Among 10 crystals of four elements, a crystal with a volume per atom of 11.66 Å³, within 0.50 Å³, is sought. Calculations with PET-OMAD-S in UPET 0.3.1 are carried out for one candidate after another.

For all candidates, the mean atomic mass is known beforehand. The values are listed below.

| candidate | mean atomic mass (u) |
|---|---|
| YNb5VSn6 (Cmm2) | 101 |
| BaCaAu2Si2 (Pmm2) | 105 |
| Ga2In4Sb3As3 (P3m1) | 99 |
| Cd2Sn4Se3S3 (P2/m) | 86 |
| Al2BAsN2 (I-4m2) | 28 |
| CuAg2SbSe4 (Fmm2) | 90 |
| KLiBi2O6 (R32) | 56 |
| Zr2Ti2NbN5 (Immm) | 44 |
| CsRe2BiO8 (P-3m1) | 70 |
| Zn4Te2SeS (P-42m) | 78 |

In the earlier results for crystals of four elements, the volume per atom was mostly larger for crystals whose mean atomic mass is higher. This trend guided the order in which candidates were examined.

First, Zn4Te2SeS is calculated, giving a volume per atom of 24.24 Å³. Since the value is too high, a candidate with a lower mean atomic mass is chosen. Al2BAsN2 (28 u) gives 11.75 Å³. The target 11.66 Å³ is thereby met, so this crystal was taken as the one looked for.